Which biaxial strain in the (110) plane gives InAgI2 (I4/mcm) the wanted volume per atom

We searched for the biaxial strain in the (110) plane that gave InAgI2 (I4/mcm) a volume per atom of 34.744 Å³, within 0.060 Å³. The calculations used r2SCAN in VASP. Runs were possible only at -1, 0, +1 and +2 %.

We started at 0 %. The result was 33.913 Å³. Stretching a crystal usually gives it more volume. The value so far was too low, so this fixed the side to search. We ran +2 % and obtained 34.713 Å³. This lay within the tolerance of the target, so we stopped.